The problem is to find which of 10 crystals of space group P3m1 that contain antimony has a lattice parameter a of 4.45 Å, within 0.01 Å. The lattice parameter a is calculated with PBE+D3(BJ) in CP2K, for one candidate at a time.

The table below gives the mean atomic mass of every candidate, which is known beforehand.

| candidate | mean atomic mass (u) |
|---|---|
| AlIn2SbP2 | 73.39 |
| AlInSbP | 73.63 |
| AlIn2SbAs2 | 88.04 |
| ZnHgSbI | 128.66 |
| Ga2InSb3 | 103.26 |
| Al2SbAs | 62.66 |
| Ga2BSb3 | 85.92 |
| Al2GaSb3 | 81.49 |
| Al2GaSb2As | 73.69 |
| AlIn2SbN2 | 67.73 |

Since earlier results for crystals of space group P3m1 that contain antimony show that a higher mean atomic mass mostly accompanies a larger lattice parameter a, we let the mean atomic mass guide the choice.

For Ga2BSb3, the first candidate, the lattice parameter a is found to be 4.14 Å.

The value lies below the target, which points to a crystal with a higher mean atomic mass. For Ga2InSb3, with 103.26 u, the result is 4.45 Å.

This crystal is therefore the one sought, and the search ends here.